The goal is a band gap of 1.11 eV, within 0.01 eV, for Al2Ga6AsP7 (P3m1). The setting to adjust is the biaxial strain in the (0001) plane, and each run uses PBEsol in Quantum ESPRESSO 7.5. For this exercise, the available settings are limited to 0, +0.75, +1.5 and +2.25 %.

The first run, at +1.5 %, gives 1.00 eV. Next, to find out which way to move from a value that is too low, we run at 0 %: 1.17 eV.

From a linear estimate based on the last two runs, the target lies near +0.53 %. The closest setting we can use is +0.75 %, giving 1.11 eV. Since this is within the tolerance, no further runs are needed. In total the search took three runs.